# Selecting from crystals that contain boron by density of states near the Fermi level

Candidates from 13 crystals that contain boron are calculated one by one with PBEsol in GPAW until one has a density of states near the Fermi level of 0.443 states/eV per atom within 0.020 states/eV per atom. Previously calculated mean nearest-neighbour distances of the candidates are given in the table below.

\begin{tabular}{lr}
\hline
candidate & mean nearest-neighbour distance (Å) \\
\hline
InCuB2C2 (P-3m1) & 1.939 \\
VSi2B (R3m) & 2.214 \\
VGe2B (R3m) & 2.274 \\
MgInB2C2 (Pmm2) & 1.907 \\
HfWB (P3m1) & 2.228 \\
LiB (P6\_3/mmc) & 1.934 \\
Nb4BCO2 (P-3m1) & 2.202 \\
CoB (NiAs type) & 1.958 \\
NbReB (Fmmm) & 2.369 \\
FeCoB (Ima2) & 2.111 \\
AlGaB2Sb4 (Pmm2) & 2.477 \\
TiVB2 (P4/mmm) & 2.180 \\
VReB4 (P-6m2) & 1.916 \\
\hline
\end{tabular}

For crystals that contain boron, earlier results indicate that the density of states near the Fermi level is mostly higher where the mean nearest-neighbour distance is larger. This guides the choice. We start with TiVB2, whose density of states near the Fermi level comes out as 0.385 states/eV per atom. A larger mean nearest-neighbour distance should raise the result, so HfWB (2.228 Å) is calculated next, giving 0.792 states/eV per atom. A straight line through the last two results puts the target at a mean nearest-neighbour distance of about 2.187 Å. Of those left, Nb4BCO2 (2.202 Å) comes nearest and gives 0.337 states/eV per atom. Being too low, the result calls for a larger mean nearest-neighbour distance. VSi2B, with 2.214 Å, gives 0.448 states/eV per atom. This is the crystal sought, and the search ends.